Among 8 crystals of space group I-43m, you look for a minimum optical phonon frequency of 61.27 cm⁻¹, with a tolerance of 1.00 cm⁻¹. The calculations run one by one in Quantum ESPRESSO with PBEsol.

We start from known values. The next table gives the mean nearest-neighbour distance of each candidate from earlier work.

| candidate | mean nearest-neighbour distance (Å) |
|---|---|
| Na3SbSe4 | 2.708 |
| Na3PS4 | 2.352 |
| VTl3Se4 | 2.593 |
| Na3AsSe4 | 2.590 |
| NbTl3Se4 | 2.693 |
| TaTl3Se4 | 2.695 |
| Na3SbS4 | 2.568 |
| Na3SbTe4 | 2.944 |

Earlier results for crystals of space group I-43m show that a larger mean nearest-neighbour distance mostly goes with a lower minimum optical phonon frequency. We use this to choose the next candidate.

1. The first candidate is NbTl3Se4, and its minimum optical phonon frequency comes out as 28.12 cm⁻¹.
2. That is too low, so the next candidate has a smaller mean nearest-neighbour distance: Na3PS4, with 2.352 Å. It gives 77.53 cm⁻¹.
3. To bring the value down, you take Na3SbS4, with a larger mean nearest-neighbour distance (2.568 Å), and obtain 61.34 cm⁻¹.

That matches the target of 61.27 cm⁻¹, and the search ends after three runs.